Which share of Cr replaced by Mo gives NbCr2 (cubic Laves) a formation energy of 0.05 eV/atom, within 0.01 eV/atom? Runs with OFR2 in VASP 6.6.1 are used to find it. Runs are available only at 0, 25, 50, 75 and 100 %.

Run one is at 0 % and gives 0.00 eV/atom. The starting setting was the most extreme one available. Its value fell short of the target. Settings on the far side do not exist, so the search moved the other way. With 25 %, the value is 0.05 eV/atom. This value lies close enough to the target of 0.05 eV/atom. The search is complete.